Using the unnamed code with r2SCAN, runs at several values of the biaxial strain in its plane are made until the maximum zone-centre phonon frequency without LO shift of Ca2CuBr2O2 (single layer) is within 4 cm⁻¹ of 594 cm⁻¹. Runs are available only at the following settings: 0, +0.8, +1.6 and +2.4 %.

At 0 %, the starting point, the result is 622 cm⁻¹. Since the first value, taken at one end of the available settings, was too high, the remaining candidates all lie on a single side. Next comes +1.6 %, and it gives 569 cm⁻¹.

A straight line through the last two runs reaches the target at about +0.85 %. The nearest available setting is +0.8 %, which gives 595 cm⁻¹. This result is close enough to the target of 594 cm⁻¹, and the search stops after three runs.